For Ni3Cu (Cu3Au type), the pressure is varied until the calculated volume per atom equals 10.94 Å³ within 0.02 Å³. All runs use MACE-MPA-0 in MACE 0.3.16. Calculations are available only at the settings 0, 2, 4, 6 and 8 GPa.

The first run, at 2 GPa, gives 11.07 Å³. The value so far is too high. Since pressure lowers the volume per atom, the next run used 6 GPa, which gave 10.85 Å³. From the last two runs, a linear estimate puts the target at roughly 4.4 GPa. At 4 GPa, the nearest setting available, the result is 10.95 Å³. The result falls within the tolerance, which ends the search after three runs.